# Maximum zone-centre phonon frequency without LO shift across crystals of three elements

The question is which of 13 crystals of three elements has a maximum zone-centre phonon frequency without LO shift of 228 cm⁻¹, within 30 cm⁻¹. I calculated the maximum zone-centre phonon frequency without LO shift for one candidate at a time, with PBEsol in the unnamed code. The mean nearest-neighbour distance of every candidate is already known from earlier calculations. I have listed them below.

```
candidate     structure  mean nearest-neighbour distance (Å)
CuAgPt     half-Heusler                                2.508
Al2Ga3P5            R3m                                2.359
MoPbO5             Amm2                                1.925
HfSi7C8              Pm                                1.895
Hf2CO              R-3m                                2.258
VSnO2              R-3m                                2.098
InAlSb2          Pmn2_1                                2.697
LuYO3               R3c                                2.183
AgAu3O2            R-3m                                2.066
Ta3MoN4           P-6m2                                2.200
CoSnO3              R-3                                2.036
Co2PtSi6          P-3m1                                2.291
ZnIn2Se4            I-4                                2.500
```

Among crystals of three elements, a larger mean nearest-neighbour distance mostly goes with a lower maximum zone-centre phonon frequency without LO shift. That is what earlier results show. It guided my choice here. I started with HfSi7C8, which gives 880 cm⁻¹. The result is above the target. I moved to a crystal with a larger mean nearest-neighbour distance, CuAgPt with 2.508 Å. It comes out at 231 cm⁻¹. That settles it, after two runs in total.